# Searching crystals of space group C2/m for a wanted formation energy

The target is a formation energy of -0.574 eV/atom, within 0.100 eV/atom, among 12 crystals of space group C2/m. Each candidate's formation energy is calculated in turn with PBE in CP2K.

For each candidate, the mean nearest-neighbour distance is known from previous calculations:

```
candidate   mean nearest-neighbour distance (Å)
Lu2Sn2O7                                 2.0172
LaZrFe4Si4                               2.4001
Na2AlCoO4                                2.0409
Ni3RuSi8                                 2.3599
LuScN2                                   2.2820
TiNbSi4                                  2.5078
TaNb4P5                                  2.4850
HfSn3O8                                  2.0915
Mn5O8                                    1.9097
Sr4ScNbO8                                2.1577
Y6TaNbO14                                2.0969
Pb4Te2SeS                                3.1097
```

Earlier results for crystals of space group C2/m point to a rule that holds for most of them: a larger mean nearest-neighbour distance goes with a higher formation energy. The candidates were picked on that basis.

I started with Na2AlCoO4. Its formation energy comes out as -1.907 eV/atom.

Below the target. TaNb4P5 has a larger mean nearest-neighbour distance, 2.4850 Å, and gives -0.631 eV/atom.

This crystal is the one being sought, so the search ends after two runs.